# A search over pressure for a target volume per atom in VAlO4 (P-42_1m)

Aim of this experiment: find the pressure that brings the volume per atom of VAlO4 (P-42_1m) to 9.057 Å³ (tolerance 0.040 Å³). Method: MACE-MPA-0, as implemented in MACE. In this protocol, the allowed settings are fixed to 0, 4, 8, 12 and 16 GPa. Intermediate settings cannot be run.

The first run, at 0 GPa, gives 9.896 Å³. Known from physics: pressure lowers the volume per atom. With the current value too high, the search moves to 4 GPa and obtains 9.642 Å³.

A straight line through the two latest points gives about 13.2 GPa. We run the nearest available setting, 12 GPa, and get 9.241 Å³. From a linear estimate through the two most recent runs, the target should lie at about 15.7 GPa. The next run is at 16 GPa, the nearest available setting, and gives 9.074 Å³. With this, the target of 9.057 Å³ is met within the tolerance, and the search stops.